The question here is at which biaxial strain in the (0001) plane the volume per atom of MgZn7Se2S6 (P3m1) reaches 20.2 Å³, within 0.1 Å³, and we answer it with r2SCAN calculations in VASP. Only the settings -3, -1.5, 0, +1.5 and +3 % are available for runs, so the search is limited to these.

A first run at +1.5 % comes out at 21.1 Å³.

Our current value is too high. Physics points the way here: stretching a crystal usually gives it more volume. Following that, we moved to -1.5 % and obtained 20.3 Å³. This lies within the tolerance of the target, so the search ends here, after two runs.